**The biaxial strain in its plane required for a given mean nearest-neighbour distance of ZrHfTe2Se2 (single layer)**

For ZrHfTe2Se2 (single layer), the biaxial strain in its plane is sought at which the mean nearest-neighbour distance equals 2.779 Å, within 0.001 Å. Calculations with PBE, carried out in VASP 6.6.1, provide the answer. Only the settings 0, +1.2, +2.4 and +3.6 % are accessible to calculation.

At 0 %, the starting point, the result is 2.753 Å. At this stage the result is too low. It is known that stretching a crystal usually moves its atoms apart, and the search therefore moves to +1.2 %, where the value is 2.761 Å. Drawing a straight line through the two most recent results, one expects the target at roughly +3.9 %. At +3.6 %, the nearest setting to this, the value is 2.779 Å. It agrees with the target of 2.779 Å within the tolerance, which concludes the search.

All runs discussed in this entry are summarised in the table below, in chronological order.

```
strain (%)  mean nearest-neighbour distance (Å)
0                                         2.753
1.2                                       2.761
3.6                                       2.779
```